The question is at which biaxial strain in the (0001) plane the in-plane stress of GaGe2SbTe5 (P3m1) reaches 0.84 GPa, within 0.20 GPa. I answered it with rev-vdW-DF2 calculations in VASP. Only -3, -1.5, +1.5 and +3 % are available as settings for the runs.

Starting at +3 %, the result is 1.72 GPa. So far the value is too high. The next setting follows from the fact that more stretching needs more tensile stress, which points to -1.5 %. Its result is -1.09 GPa. From the last two runs, a linear estimate lands at about +1.6 %. At +1.5 %, the closest setting available, the result is 0.93 GPa. That result is within the tolerance of the target, which ends the search.